Adjusting share of Se replaced by Te in WMoSe3S (Pmn2_1) until the density matches the target

Using PET-OMAD-S+D3(BJ) in UPET, I vary the share of Se replaced by Te until the density of WMoSe3S (Pmn2_1) is 8.95 g/cm³ to within 0.02 g/cm³. Runs are possible at 0, 33.3, 66.7, 83.3 and 100 % and at no other setting.

The first run, at 66.7 %, gives 8.83 g/cm³. That falls short of the target. I needed a second point to see the direction and took 83.3 %: 8.88 g/cm³. Closer, but not there yet. Going further in the same direction, 100 % gives 8.94 g/cm³. That matches 8.95 g/cm³ within tolerance. Done.